We look for the pressure that brings the minimum direct gap of HfSiO4 (I4_1/amd) to 5.913 eV (tolerance 0.010 eV), using PBEsol in Quantum ESPRESSO 7.5. Runs are possible only at 0, 3, 6 and 12 GPa.

Starting at 0 GPa, the calculation returns 5.835 eV. The opening run takes an extreme setting. Its value comes out too low, so only the settings on one side stay in play. Next is 6 GPa, which gives 5.991 eV. A linear estimate places the target at about 3.0 GPa. Since 3 GPa is the nearest available setting, the next run uses it and gives 5.917 eV. That is within the tolerance. The search ends after three runs.